**Which of the antimony-doped crystals that contain carbon reaches the wanted substitution energy**

Which of 10 antimony-doped crystals that contain carbon reaches a substitution energy of 0.44 eV, within 0.10 eV? To answer this, the substitution energy is computed with SevenNet-l3i5 in SevenNet 0.13.0 for one candidate at a time.

Each candidate's change in volume per atom has been calculated before, and the table below summarizes these results.

| candidate | crystal structure | defect | change in volume (%) |
|---|---|---|---|
| SnGeSiC | P3m1 | Sb-doped, cell of 36 atoms | 0.4 |
| SiSnC2 | P3m1 | Sb-doped, cell of 36 atoms | 0.0 |
| Si3GePb3C5 | P3m1 | Sb-doped, cell of 36 atoms | −1.0 |
| MoSi4C5 | P3m1 | Sb-doped, cell of 40 atoms | 2.4 |
| GeC | R3m | Sb-doped, cell of 30 atoms | 2.2 |
| Si4GeC3 | P-43m | Sb-doped, cell of 32 atoms | 8.1 |
| Nb2WCN2 | Amm2 | Sb-doped, cell of 30 atoms | 1.2 |
| Si6Ge3Sn2C | P1 | Sb-doped, cell of 48 atoms | 0.9 |
| SiC | zinc blende | Sb-doped, cell of 32 atoms | 3.1 |
| ZnGeCS | I2_12_12_1 | Sb-doped, cell of 32 atoms | 2.3 |

The choice is guided by earlier results for antimony-doped crystals that contain carbon, where the substitution energy is mostly higher when the change in volume per atom is larger.

The first calculation, for Sb-doped SiSnC2, yields 0.30 eV.

With the last result too low, Sb-doped SnGeSiC is chosen next for its larger change in volume per atom of 0.4 %. Its calculation gives 0.51 eV.

This crystal satisfies the target within the tolerance, which ends the search after two runs.